Among 13 crystals that contain calcium, the task is to find one with an effective hole mass of 0.48 mₑ, within 0.06 mₑ. The effective hole mass is calculated with PBE+D3 in CP2K, one candidate at a time.

For each candidate, the minimum direct gap has been calculated before. These values are collected in the table below.

| candidate | minimum direct gap (eV) |
|---|---|
| SrCa2SnF8 (P4mm) | 3.83 |
| CaMgCl4 (C2/m) | 4.64 |
| CaMg2N2 (P-3m1) | 1.92 |
| CaGaGeH (P3m1) | 0.85 |
| SrCaO2 (P-6m2) | 3.33 |
| CaMg2Sb2 (P-3m1) | 1.24 |
| CaF2 (fluorite) | 7.42 |
| CaLi4Se2I2 (P4/mmm) | 2.47 |
| SrCaI2F2 (R-3m) | 3.96 |
| Ca5Se4O (I4/mmm) | 1.95 |
| Ca4Te3Se (P-4m2) | 2.41 |
| CaZnSn2O4 (I4mm) | 1.80 |
| Ca5Te4O (I4/mmm) | 1.23 |

Since earlier results for crystals that contain calcium mostly pair a larger minimum direct gap with a larger effective hole mass, the minimum direct gap of each candidate serves as a guide to its effective hole mass.

The first candidate is CaLi4Se2I2, and its effective hole mass comes out at 0.60 mₑ.

That is too high. A candidate with a smaller minimum direct gap is needed, so CaMg2N2 (1.92 eV) comes next and gives 0.43 mₑ.

The result lies within the tolerance, which makes this the crystal the search set out to find.